The minimum optical phonon frequency of ZnNiSe2 (R-3m) depends on the biaxial strain in the (0001) plane. We look for the setting that gives 75.12 cm⁻¹, within 0.90 cm⁻¹. Each run uses PBE in the unnamed plane-wave code. Only a fixed set of settings is available: -2.4, -1.6, -0.8 and 0 %.

We start at 0 %. The result is 62.97 cm⁻¹. With the first run placed at the extreme end of the range and its result too low, the search could only move in one direction. -1.6 % was therefore tried next, giving 73.33 cm⁻¹. The value moves toward the target but stops short. We push on to -2.4 %. This gives 77.61 cm⁻¹. No setting meets the target of 75.12 cm⁻¹. The settings -2.4 % and -1.6 % are neighbours, and the target lies between their results. Neither result falls within the tolerance. The closest is -1.6 %, with 73.33 cm⁻¹. A straight line between the two results reaches 75.12 cm⁻¹ at about -1.93 %.